# Screening of crystals of space group I4/mmm for a given shear modulus

Objective: a shear modulus of 22.7 GPa ± 3.0 GPa among 11 crystals of space group I4/mmm. Method: PET-OMat-S in UPET, one candidate per run. Earlier calculations give the following values of volume per atom for the candidates.

```
candidate,volume per atom (Å³)
LuPd2,18.41
Mg8SiGe2Sn,22.88
Mn4Al3,12.04
HfCr2N3,10.04
TaAl2Pt,15.95
CoCu8,11.69
Co2NiCu,11.08
Mg4Cd2P2ICl5,22.98
Al2Ni5Pt,11.98
Ni2PdPt,13.24
CoCu2,11.52
```

In earlier results for crystals of space group I4/mmm, volumes per atom and shear moduli mostly moved in opposite directions: a larger volume per atom, a lower shear modulus. This trend guides the selection here.

Run 1: CoCu8, 52.9 GPa. This is too high, so a crystal with a larger volume per atom is next: TaAl2Pt, with 15.95 Å³. It gives 21.3 GPa. That matches the target of 22.7 GPa, so this crystal is the one sought. The search is complete after two runs.